## Tuning the volume per atom of ScInO3 (R3c) by biaxial strain in the (10-10) plane

The aim was to find the biaxial strain in the (10-10) plane at which the volume per atom of ScInO3 (R3c) reached 12.212 Å³, within 0.010 Å³. This was done with PBEsol calculations in the unnamed code. Only the settings -1, -0.5, 0, +0.5 and +1 % were available for the runs.

The first value obtained, at 0 %, was 12.143 Å³.

At this stage the result was too low. It is known that stretching a crystal usually gives it more volume, so the search moved to +1 %. There the value was 12.274 Å³.

A linear estimate from the last two runs put the target at about +0.53 %, so the next run was made at the nearest available setting, +0.5 %. It gave 12.208 Å³.

This was within the tolerance, and the search ended there.